**Searching crystals of space group I4/mmm for a target elastic constant C44**

13 crystals of space group I4/mmm are candidates. Target elastic constant C44: 65.97 GPa, within 4.00 GPa. Each is calculated in turn with PBEsol in VASP.

Earlier calculations give the volume per atom of each candidate:

\begin{tabular}{lr}
\hline
candidate & volume per atom (Å³) \\
\hline
Ba4Bi2O & 36.669 \\
TiIr3 & 14.165 \\
Ba2HfSe2S2 & 27.791 \\
V2Ga & 13.469 \\
V2Al & 13.829 \\
HfV2CN2 & 9.783 \\
CaRu2As2 & 17.719 \\
NbNi2Si2 & 12.660 \\
ZrRu2Si2 & 15.323 \\
V2In & 15.550 \\
HfPt2 & 16.777 \\
K2ZnH4 & 13.988 \\
Sn4PbS5 & 24.047 \\
\hline
\end{tabular}

For crystals of space group I4/mmm, earlier results link a larger volume per atom mostly to a lower elastic constant C44, which guides the next choice. Beginning with V2In, the result is 111.35 GPa. The result is too high, so Sn4PbS5 follows, its volume per atom larger at 24.047 Å³. Result 17.17 GPa. By a straight line through the last two points, the target lies near 19.644 Å³ in volume per atom. CaRu2As2 (17.719 Å³) is nearest and gives 45.91 GPa. The value lies below the target, and a candidate with a smaller volume per atom is taken: HfPt2 (16.777 Å³), which gives 76.96 GPa. For the wanted crystal, the search rule and the results so far give a volume per atom between 16.777 Å³ and 17.719 Å³. All untried candidates lie outside this range, so the search ends without a match. HfPt2 came closest, at 76.96 GPa.